At which biaxial strain in the (010) plane does the volume per atom of Cu2Ir2W3Mo (Pm) come to 14.71 Å³, within 0.06 Å³? We answered this with r2SCAN calculations in VASP 6.6.1. Only -3, -1.5, 0, +1.5 and +3 % are available as settings for the runs.

At 0 %, the result is 14.42 Å³. It is known that stretching a crystal usually gives it more volume. The result so far was too low, so the next setting was +1.5 %. This gave 14.70 Å³. The target was 14.71 Å³, and this result is within the tolerance. The search ended after two runs.